**Finding the share of Zr replaced by Hf that gives ZrC (rock salt) the Grüneisen parameter we want**

At which share of Zr replaced by Hf does ZrC (rock salt) reach a Grüneisen parameter of 1.222, within 0.008? We answer that by running PET-OMAD-S calculations in UPET 0.3.1. We can only run it at 0, 25, 50, 75 and 100 %, so those are the settings to pick from.

Starting at 75 %, we get 1.597.
That's too high, and from one run we can't tell which way to go, so we try 25 %. It gives 1.244.
We're getting closer, but we need to go further. At 0 % we get 1.224.
So we're within the tolerance, and that ends the search.

Here are all the runs from above, in the order we did them.

| share replaced (%) | Grüneisen parameter at 300 K |
|---|---|
| 75 | 1.597 |
| 25 | 1.244 |
| 0 | 1.224 |